## TiAl2 (Cmmm): adjusting the strain along [001] under uniaxial stress to set the volume per atom

The task is to find the strain along [001] under uniaxial stress that gives TiAl2 (Cmmm) a volume per atom of 16.095 Å³ within 0.008 Å³. Each run is a PET-OMat-S calculation in UPET. Runs are restricted to the following settings: 0, +0.75, +1.5 and +2.25 %.

A first calculation at 0 % returns 15.930 Å³.

So far the value is too low. The next setting follows from the fact that stretching a crystal usually gives it more volume, which points to +1.5 %. Its result is 16.038 Å³.

From the last two runs, a linear estimate lands at about +2.29 %. At +2.25 %, the closest setting available, the result is 16.098 Å³.

That is within the tolerance, so the search stops here.